For Ag (P6_3/mmc), we look for the pressure that gives a mean nearest-neighbour distance of 2.8515 Å, to within 0.0030 Å. Each run is an EAM calculation in LAMMPS. Only the settings 0, 2.5, 5 and 7.5 GPa are open to calculation, and no values in between can be tried.

Starting at 0 GPa, we find 2.8915 Å. So far the value is too high. Physics gives a clear hint here: pressure usually brings the atoms closer together. Following that hint, we move to 5 GPa and obtain 2.8500 Å. This is within the tolerance, and the search ends here after two runs. An exact value of 2.8515 Å would lie, by interpolation, at about 4.82 GPa.